The question here is at which share of Se replaced by S the volume per atom of WMoSe4 (P-6m2) reaches 19.40 Å³, within 0.08 Å³. We answer it with GFN1-xTB calculations in tblite. Only the settings 0, 25, 50 and 75 % were available for the runs.

We begin at 25 %, which yields 18.73 Å³. The value is below the target. Since one run alone does not indicate the direction, we try 75 %, which gives 17.73 Å³.

The result went in the wrong direction, so we try 0 % on the opposite side, which yields 19.35 Å³. Since this matches the target of 19.40 Å³ within the tolerance, no further runs are needed.